Setting the mean nearest-neighbour distance of Zn2HgTe3 (P1) through the strain along [001] under uniaxial stress

At what strain along [001] under uniaxial stress does the mean nearest-neighbour distance of Zn2HgTe3 (P1) reach 2.6740 Å, to within 0.0006 Å? This is answered with a series of SevenNet-l3i5+D3(BJ) calculations in SevenNet. No intermediate settings are available, as runs are limited to -2.4, -1.2, 0, +1.2 and +2.4 %.

A first calculation at −2.4 % returns 2.6680 Å. Because stretching a crystal usually moves its atoms apart and the current value is too low, the workflow selects −1.2 % as the next setting. It returns 2.6708 Å.

A linear estimate from the last two results puts the target at roughly +0.2 %, so the next run is at 0 %. It gives 2.6737 Å. With this value inside the tolerance, the workflow finishes.